This search concerns Mg2SiO4 (spinel). We want its volume per atom to come to 9.56 Å³, within 0.02 Å³, by choosing the biaxial strain in the (001) plane. Each setting is calculated with rigid-ion Morse in LAMMPS. The calculations can be done only at -3, -2, -1 and 0 %.

The first setting tried is -2 %. It yields 9.46 Å³. Our value is too low. It is known that stretching a crystal usually gives it more volume. This points to 0 % as the next setting. With 0 %, the value is 9.68 Å³. A linear estimate from the last two runs points to about -1.1 %. We take the nearest setting, -1 %. The result is 9.57 Å³. This result matches 9.56 Å³ within the tolerance. So the search is complete.

The table below lists all runs described above, in the order in which they were made.

| strain (%) | volume per atom (Å³) |
|---|---|
| -2 | 9.46 |
| 0 | 9.68 |
| -1 | 9.57 |